The biaxial strain in the (0001) plane that gives Ti2Ta2VC5 (R-3m) a chosen density

This search looks for the biaxial strain in the (0001) plane that brings the density of Ti2Ta2VC5 (R-3m) to 9.079 g/cm³. A deviation of up to 0.020 g/cm³ is accepted. All runs use PET-MAD-S 1.6 in UPET. Calculations could be carried out at -1.5, -0.75, 0, +0.75 and +1.5 % and at no other settings.

The first run, at 0 %, gives 9.155 g/cm³. The value obtained so far is too high. Since stretching a crystal usually lowers its density, the search moves to +1.5 %. This run gives 8.990 g/cm³. By a linear estimate, the target lies at roughly +0.69 %. The run is made at +0.75 %, the nearest available setting. It returns 9.074 g/cm³. This value meets the target of 9.079 g/cm³ within the tolerance. The search is complete.